Tuning the lattice parameter a of SrTi2PbO6 (P4/mmm) through the pressure

Which pressure brings the lattice parameter a of SrTi2PbO6 (P4/mmm) to 5.4483 Å, give or take 0.0090 Å? Runs with revPBE in SIESTA 5.4.2 settle it. The available runs cover 0, 5, 10 and 20 GPa and nothing in between.

The first run, at 10 GPa, gives 5.5272 Å. The value so far is too high. Since pressure usually shortens the lattice parameters, the next setting to try is 20 GPa, which gives 5.4466 Å.

With the target reached within the tolerance, no further runs are needed. In total the search took two runs. Between the runs, interpolation puts the exact value of 5.4483 Å at about 19.79 GPa.